### Finding a crystal with the wanted Fermi velocity among crystals that contain selenium

To find which of 8 crystals that contain selenium had a Fermi velocity of 2.491 ×10⁵ m/s (tolerance 0.090 ×10⁵ m/s), I calculated the Fermi velocity candidate by candidate using FLEUR with PBE. The structures were not relaxed in these runs, as that had already been done with PBEsol. Each candidate's mean atomic mass was known in advance and is given here.

| candidate | structure | mean atomic mass (u) |
|---|---|---|
| Nb2SeS | P-6m2 | 74 |
| TaInSe2 | P-6m2 | 113 |
| BaTaSe2 | P-6m2 | 119 |
| Ta2SeS | P-6m2 | 118 |
| CrCuTeSe | P3m1 | 81 |
| LaSe | rock salt | 109 |
| Ti2SeS | P-6m2 | 52 |
| V2SeS | P-6m2 | 53 |

In earlier results for crystals that contain selenium, the Fermi velocity was mostly higher when the mean atomic mass was higher, which I used to pick the next candidate. The first candidate was V2SeS, and its Fermi velocity came out as 3.060 ×10⁵ m/s. Too high, so I moved to a lower mean atomic mass and tried Ti2SeS, whose mean atomic mass is 52 u. The result was 2.460 ×10⁵ m/s. Since that was close enough to 2.491 ×10⁵ m/s, this crystal was the one sought.